For 12 crystals of 5 elements, the task is to find one whose density equals 4.11 g/cm³ within 0.20 g/cm³, by calculating the density of single candidates in MACE with MACE-MPA-0. The mean atomic mass of each candidate is already known and is listed below.

```
candidate            mean atomic mass (u)
HfSiGePbO8 (P2)                      51.2
Al2GaInSb3As (Pm)                    84.8
SrCaZr2Nb4O16 (C2)                   39.1
Al2Ga3InSb4As2 (C2)                  84.6
Al2GaInAs3P (Amm2)                   61.8
CuAg2AuPd2Sn2 (Pm)                  115.8
SrCaZrTiO6 (I-4)                     36.3
Ni2PdRuSi2Ge2 (Pm)                   65.8
Na3Al2AgB2S8 (C2)                    31.8
BaCaZrHfO6 (I-4)                     54.3
Na2SnAsCO7 (P2_1/m)                  30.3
AlGaIn2AsN3 (P3m1)                   55.4
```

For crystals of 5 elements, earlier results indicate that the density is mostly higher where the mean atomic mass is higher. The candidates are chosen on this basis. Starting with Al2GaInSb3As, a value of 4.76 g/cm³ was obtained. To bring the value down, the search moved to a lower mean atomic mass: Al2Ga3InSb4As2, with 84.6 u, gave 6.07 g/cm³. Against the expected trend, Al2Ga3InSb4As2 moved the value further from the target. Factors other than the mean atomic mass therefore play a part, and the search goes on. Since the value was above the target, Al2GaInAs3P was tried next, with a lower mean atomic mass of 61.8 u. The result was 4.23 g/cm³. A suitable crystal has been found in Al2GaInAs3P, with 4.23 g/cm³, after three runs in total.